# Search over thickness of a film with (100) faces for a target mean nearest-neighbour distance in YSc2In2N5 (C2/m)

For YSc2In2N5 (C2/m), the thickness of a film with (100) faces is adjusted until the mean nearest-neighbour distance comes to 2.222 Å, within 0.005 Å. The mean nearest-neighbour distance is calculated with r2SCAN in the unnamed code. Runs are available only at 4.7, 9.4, 14 and 18.7 Å.

The first setting is 9.4 Å. It gives 2.173 Å. This lies below the target. A single run cannot show the trend, so the next run is at 18.7 Å. The result is 2.222 Å. The search finished after two runs. The last result is within the tolerance.